For 10 crystals of space group R-3, the minimum direct gap is calculated with PBE in CP2K, candidate by candidate, until one reaches 0.90 eV within 0.10 eV.

The table below collects the formation energy of all candidates, as obtained in earlier calculations.

```
candidate  formation energy (eV/atom)
La4Zr3O12                      -3.417
SnPb6S7                        -0.535
SiSn3O8                        -1.551
SnPb6Se7                       -0.552
SnPb6Te7                       -0.396
SiGe3O8                        -1.514
ZnSiO3                         -2.096
Li6MoO6                        -1.997
GaIn3O6                        -1.542
MgSnO3                         -1.942
```

The choice of candidate follows a trend from earlier results for crystals of space group R-3: where the formation energy is higher, the minimum direct gap is mostly smaller. The search starts with MgSnO3, which gives 2.42 eV. Too high. The next candidate, SnPb6S7, has a higher formation energy of -0.535 eV/atom and gives 0.31 eV. The result is too low, so the next candidate has a lower formation energy: SnPb6Se7, with -0.552 eV/atom. It gives 0.29 eV. The rule of thumb fails for SnPb6Se7, whose result is further from the target. Other factors besides formation energy play a part, and the search continues. To raise the result, the search moves to a lower formation energy, choosing GaIn3O6 (-1.542 eV/atom). Its result is 1.06 eV. A straight line through the last two results puts the target at a formation energy of about -1.336 eV/atom. Of the remaining candidates, SiGe3O8 comes nearest, at -1.514 eV/atom, and gives 0.93 eV. This crystal meets the target of 0.90 eV, found after five runs.